Among 12 crystals of space group P-3m1, one with a mean nearest-neighbour distance of 2.51 Å, within 0.02 Å, was sought. Candidates were calculated one after another with MACE-MPA-0 in MACE.

The mean atomic mass of each candidate was already known and is listed below.

```
candidate	mean atomic mass (u)
NbV2O6	32.3
CoPd	82.7
WMoC2	76.0
Al3CoIr2	87.4
Sc2VN3	30.5
Li2AlRhO4	26.0
ScInN2	46.9
Cd3SO2	66.9
Rb3Cr2AgO8	42.6
VMoSe2	76.2
Sc5GaN6	31.5
KBa2Bi3O9	72.3
```

Earlier data on crystals of space group P-3m1 linked a higher mean atomic mass with a larger mean nearest-neighbour distance in most cases. This relation, limited to crystals of space group P-3m1, directed the search.

The first calculation, for Sc2VN3, returned 2.16 Å. Below target, so the search moved to a higher mean atomic mass: KBa2Bi3O9 (72.3 u) gave 2.34 Å. Since the value fell short of the target, Al3CoIr2 was chosen for its higher mean atomic mass of 87.4 u. Its result was 2.54 Å. Linear estimate of the mean atomic mass at the target: about 85.1 u. Nearest remaining candidate: CoPd (82.7 u). Result: 2.52 Å. This was the crystal sought, and the search for 2.51 Å ended after four runs.